**Searching crystals of three elements for a given elastic constant C33**

Here we look for a crystal among 9 crystals of three elements with an elastic constant C33 of 105.3 GPa, within 9.0 GPa, calculating the elastic constant C33 with PET-OMat-S in UPET candidate by candidate.

The table below lists the mean nearest-neighbour distance of each candidate, taken from earlier calculations.

| candidate | mean nearest-neighbour distance (Å) |
|---|---|
| Si5Ge3C4 (P3m1) | 2.00 |
| Ta3Al3C5 (P6_3/mmc) | 2.09 |
| Fe2PdPt (P4/mmm) | 2.69 |
| La3In4Cl (I4/mcm) | 3.04 |
| ZrFe2Sn2 (I4/mmm) | 2.71 |
| Ti2Nb3Ge3 (P6_3/mcm) | 2.64 |
| Ga4SbP3 (P6_3mc) | 2.43 |
| AlCoAg2 (R-3m) | 2.77 |
| Mg2TeSe (P-6m2) | 2.86 |

As a guide, earlier results show that crystals of three elements with a larger mean nearest-neighbour distance mostly have a lower elastic constant C33. The first crystal calculated is AlCoAg2. Its elastic constant C33 is 168.0 GPa. That is too high, so the next candidate has a larger mean nearest-neighbour distance: La3In4Cl, with 3.04 Å. It gives 92.6 GPa. To bring the value up, a crystal with a smaller mean nearest-neighbour distance is needed. Mg2TeSe, with a mean nearest-neighbour distance of 2.86 Å, gives 107.3 GPa. So this is the crystal in question, and the search stops after three runs.